## Selection of a crystal by surface energy from films with (10-11) faces

This search runs through 10 films with (10-11) faces one at a time, calculating the surface energy with PET-OMAD-S in UPET 0.3.1, until one gives 1.0 J/m² within 0.1 J/m². Earlier calculations give the mean nearest-neighbour distance of each candidate:

| candidate | crystal structure | film | mean nearest-neighbour distance (Å) |
|---|---|---|---|
| Te(10-11) | P3_121 | 9.5 Å | 2.99 |
| Mo2O3(10-11) | R-3c | 9.7 Å | 1.99 |
| TiO2(10-11) | P3_121 | 7.8 Å | 1.80 |
| AlB2(10-11) | P6/mmm | 12.2 Å | 1.91 |
| SrMg2As2(10-11) | P-3m1 | 13.5 Å | 2.74 |
| CaZn2P2(10-11) | P-3m1 | 12.3 Å | 2.46 |
| BaCd2Sb2(10-11) | P-3m1 | 11.0 Å | 2.94 |
| SiC4(10-11) | R-3m | 7.1 Å | 1.55 |
| Li2SnN2(10-11) | P-3m1 | 7.6 Å | 2.10 |
| In4Te3(10-11) | R-3m | 11.1 Å | 2.97 |

The choice of the next candidate follows a trend from earlier results for films with (10-11) faces: where the mean nearest-neighbour distance is larger, the surface energy is mostly lower.

First, In4Te3(10-11) is calculated. Result: 0.3 J/m². The value is too low. The candidate CaZn2P2(10-11) has a smaller mean nearest-neighbour distance, 2.46 Å, and its result is 1.1 J/m². With this result inside the tolerance, the crystal is identified and the search is complete after two runs.